Task: find which of 11 crystals that contain ruthenium has a net spin moment per atom of 0.41 μB, within 0.02 μB. The net spin moment per atom is calculated for one candidate at a time with PBE in FLEUR MaX-R8.1.

Earlier calculations give the following values of density of states at the Fermi level for the candidates.

```
candidate	structure	DOS at the Fermi level (states/eV per atom)
Ag2Ru	antifluorite	0.46
TiRuPb2O6	I4/m	0.26
CaRuO3	cubic perovskite	0.41
BaRuO3	cubic perovskite	0.45
Ni2Ru	antifluorite	1.37
Sr2TiRuO6	I4/m	0.23
Zn2FeRu3Pb2	I4mm	0.88
Cu2Ru	antifluorite	0.53
Co2Ru	antifluorite	1.16
RuPbO3	cubic perovskite	0.46
Zn2FeRu3Ge2	I4mm	0.85
```

Earlier results for crystals that contain ruthenium show that those with a higher density of states at the Fermi level mostly have a larger net spin moment per atom. This guides the choice of candidates. The search begins with Sr2TiRuO6, for which the result is 0.20 μB. Too low. Moving to a higher density of states at the Fermi level, Cu2Ru (0.53 states/eV per atom) is calculated and yields 0.60 μB. By a linear estimate the target corresponds to a density of states at the Fermi level of about 0.39 states/eV per atom. The nearest remaining candidate, CaRuO3 (0.41 states/eV per atom), gives 0.39 μB. The search ends here with this crystal. Total: three runs.